Setting the band gap of PbS (rock salt) by adjusting the biaxial strain in the (001) plane

The question here is at which biaxial strain in the (001) plane the band gap of PbS (rock salt) reaches 0.20 eV, to within 0.01 eV. We answer it with PBEsol calculations in CP2K 2026.2. We can run calculations at 0, +1, +2 and +3 % and at no other settings.

A first calculation at +1 % yields 0.25 eV.

This is above the target. With only one point, the direction is not yet clear, so we try +2 % next, which gives 0.31 eV.

A linear estimate from the last two runs gives about +0.2 %. The nearest setting we can use is 0 %, and it yields 0.19 eV.

The target is reached at 0 %, with a value of 0.19 eV. The search took three runs.